Setting the volume per atom of Mg5ZnO6 (Cmmm) by variation of pressure

The question is at which pressure the volume per atom of Mg5ZnO6 (Cmmm) reaches 9.439 Å³, within 0.020 Å³. Calculations with PET-OMat-S in UPET are used to answer it. Calculations could be carried out only at the following settings: 0, 2.5, 5 and 7.5 GPa.

Starting at 7.5 GPa, the calculation yielded 9.319 Å³. Since the value so far is too low and pressure lowers the volume per atom, the search continued with 5 GPa. This run gave 9.449 Å³. This result falls within the accepted tolerance around the target of 9.439 Å³. No further setting was tested. Exactly 9.439 Å³ would correspond to approximately 5.19 GPa, by interpolation between the runs.